To identify which of 17 crystals of two elements reaches an effective electron mass of 0.31 mₑ, within 0.02 mₑ, the candidates are calculated in turn with r2SCAN in the unnamed plane-wave code. The band gap of each candidate is known from earlier calculations and is listed below.

| candidate | structure | band gap (eV) |
|---|---|---|
| SiO2 | Ima2 | 6.5 |
| ZnSe | P6_3mc | 1.9 |
| GaN | wurtzite | 2.4 |
| AlAs | zinc blende | 1.8 |
| ZrO2 | P4_2/nmc | 4.6 |
| Si11Sn | R3 | 0.6 |
| CdS | zinc blende | 1.5 |
| RbH | rock salt | 3.3 |
| RuS2 | Pa-3 | 0.9 |
| KH | rock salt | 3.9 |
| Ga2S3 | Cc | 2.3 |
| CsO | Immm | 2.1 |
| SnC | R3m | 1.0 |
| GeS2 | P6_222 | 1.3 |
| Sn3N4 | I-43d | 0.5 |
| LiCl | rock salt | 7.3 |
| ZnS | zinc blende | 2.7 |

Earlier results for crystals of two elements indicate that a larger band gap mostly comes with a larger effective electron mass, and the candidates are chosen with this in mind.

The search starts with SiO2, giving 0.61 mₑ. The value lies above the target. The next candidate, RbH, has a smaller band gap (3.3 eV) and yields 0.49 mₑ. Since the target has been exceeded, AlAs is chosen for its smaller band gap of 1.8 eV, and it gives 0.32 mₑ. The target is met by this crystal, so no further candidates are examined.